## Which of the crystals of 5 elements has the wanted mean nearest-neighbour distance?

The aim here is to find, among 8 crystals of 5 elements, one with a mean nearest-neighbour distance of 2.4220 Å to within 0.0300 Å. Each candidate is calculated in turn using PET-MAD-S 1.6 in UPET.

Below we list the mean atomic mass, which is already available for all candidates.

<table>
<tr><th>candidate</th><th>structure</th><th>mean atomic mass (u)</th></tr>
<tr><td>Sn2Pb2TeSeS2</td><td>Pm</td><td>115.31</td></tr>
<tr><td>Al2GaIn5Sb2N6</td><td>Pm</td><td>64.08</td></tr>
<tr><td>YSc4Al2InN8</td><td>Cm</td><td>34.35</td></tr>
<tr><td>CdCu2SnSe2S2</td><td>C2</td><td>72.53</td></tr>
<tr><td>Sc3Al3Ga5BN12</td><td>P31m</td><td>30.97</td></tr>
<tr><td>CdHgPbTe2Se</td><td>Cm</td><td>142.40</td></tr>
<tr><td>AlGaIn2As3P</td><td>Cm</td><td>72.76</td></tr>
<tr><td>ZrHf5AlGaN2</td><td>Cm</td><td>110.84</td></tr>
</table>

Looking at earlier results for crystals of 5 elements, a higher mean atomic mass usually comes with a larger mean nearest-neighbour distance. The search makes use of this.

Our first calculation, for Sn2Pb2TeSeS2, yields 2.8147 Å. The last result is too high, which points to a crystal with a lower mean atomic mass. For CdCu2SnSe2S2, with 72.53 u, we get 2.3819 Å. A straight line through the last two results puts the target at a mean atomic mass of about 76.49 u. Of the remaining candidates, AlGaIn2As3P (72.76 u) comes closest, and it gives 2.4572 Å. Taken together, the results and the rule behind the search suggest that the wanted crystal has a mean atomic mass somewhere between 72.53 u and 72.76 u. Among the candidates not yet tried, there is none in that range, and so the search closes without a match. Of everything computed, AlGaIn2As3P's 2.4572 Å came nearest.